## A search among films that contain aluminium for a given net spin moment per atom

We search 11 films that contain aluminium for a net spin moment per atom of 0.47 μB. The tolerance is 0.06 μB. Candidates are calculated one after the other with PBE in GPAW. We used structures relaxed with PBEsol.

Known values of density of states near the Fermi level from earlier calculations:

```
candidate         crystal structure                     film  DOS within 0.2 eV of the Fermi level (states/eV per atom)
MnAlGaCo(110)                     –   8 Å, Ga at the surface                                                      0.777
TiAlCuIr(110)                     –   8 Å, Ti at the surface                                                      0.622
MnAlGe(100)                  P4/nmm                    5.8 Å                                                      0.771
Al2Fe3Co5(110)                    –  10 Å, Al at the surface                                                      0.615
AlCo3(111)               Cu3Au type                    8.1 Å                                                      1.332
Mn2AlAu(110)                   Pmmm                    6.7 Å                                                      0.858
Al2CoCu(110)                      –  10 Å, Al at the surface                                                      0.478
Al2CoCu3(11-20)                R-3m                    5.8 Å                                                      0.672
Al2CoAg(110)                 P4/mmm                    8.1 Å                                                      0.488
AlFeCo2(110)                Heusler                    8.0 Å                                                      0.679
Mg2TiAl3Cu2(001)                  –  14 Å, Ti at the surface                                                      0.532
```

For films that contain aluminium, density of states near the Fermi level and net spin moment per atom mostly rise together in earlier results. A higher density of states near the Fermi level therefore suggests a larger net spin moment per atom.

1. A first calculation, for AlFeCo2(110), gives 1.18 μB.
2. Too high, so a crystal with a lower density of states near the Fermi level is tried: Al2CoCu(110), at 0.478 states/eV per atom, which gives 0.08 μB.
3. By a straight line through the last two points, the target lies near a density of states near the Fermi level of 0.549 states/eV per atom. We take Mg2TiAl3Cu2(001), with 0.532 states/eV per atom, and obtain 0.16 μB.
4. Since this is too low, a crystal with a higher density of states near the Fermi level is taken next: Al2CoCu3(11-20), with a density of states near the Fermi level of 0.672 states/eV per atom, which gives 0.18 μB.

The search ended without a match. The results so far and the search rule place the wanted density of states near the Fermi level between 0.672 states/eV per atom and 0.679 states/eV per atom. No untried candidate falls in that range. The closest result was that of Al2CoCu3(11-20), at 0.18 μB.